The degree of spin polarisation near the Fermi level of crystals of space group P-62m that contain arsenic: a search for a given value

Among 8 crystals of space group P-62m that contain arsenic, a crystal with a degree of spin polarisation near the Fermi level of 54.70 % within 1.00 % is sought. The candidates are calculated one after another with PBE in Quantum ESPRESSO. Each candidate's mean atomic mass, already known, is given in the table below.

| candidate | mean atomic mass (u) |
|---|---|
| CrCoAs | 62 |
| CrCuAs | 63 |
| FePdAs | 79 |
| CrFeAs | 61 |
| FePtAs | 109 |
| MnRuAs | 77 |
| TiFeAs | 60 |
| MnPdAs | 79 |

The choice of candidates was guided by earlier results for crystals of space group P-62m that contain arsenic, according to which those with a higher mean atomic mass mostly show a higher degree of spin polarisation near the Fermi level.

The first crystal examined is MnRuAs, and its degree of spin polarisation near the Fermi level is 39.77 %. To raise the result, a crystal with a higher mean atomic mass is selected: FePdAs (79 u). Its calculation yields 54.16 %. The target of 54.70 % is reached within the tolerance, and the search was completed after two runs with this crystal.